We now ask which of 12 crystals of space group C2 has a mean nearest-neighbour distance of 2.572 Å, within 0.040 Å, calculating the mean nearest-neighbour distance for one candidate at a time with LDA in Quantum ESPRESSO.

The table below lists the mean atomic mass of every candidate, which is known in advance.

\begin{tabular}{lr}
\hline
candidate & mean atomic mass (u) \\
\hline
Si2GeO6 & 24.98 \\
Sc2AlGaIn2N6 & 41.69 \\
TiSi3O8 & 21.68 \\
HfSi2Ge3N8 & 40.33 \\
TeSe5 & 87.08 \\
Si11Sn & 35.64 \\
W2MoSi5Ge & 75.19 \\
Si11Ge & 31.80 \\
HfTiSi3Ge & 63.87 \\
SnSiO4 & 35.13 \\
Hf2SiGe3N8 & 51.07 \\
Cu2NCl & 44.14 \\
\hline
\end{tabular}

For crystals of space group C2, earlier results suggest that the mean atomic mass and the mean nearest-neighbour distance tend to rise together: a higher mean atomic mass mostly comes with a larger mean nearest-neighbour distance. This helps us choose among the candidates. We start with Si11Ge, whose mean nearest-neighbour distance comes out as 2.337 Å. To raise the result, a candidate with a higher mean atomic mass is selected: Cu2NCl (44.14 u), giving 2.001 Å. Contrary to the rule of thumb, Cu2NCl took us further from the target, which shows that the mean atomic mass does not decide everything. The search goes on. As the last result is too low, we pick W2MoSi5Ge, whose mean atomic mass of 75.19 u is higher, and find 2.546 Å. The result lies close enough to the target of 2.572 Å, and this crystal is therefore the one sought.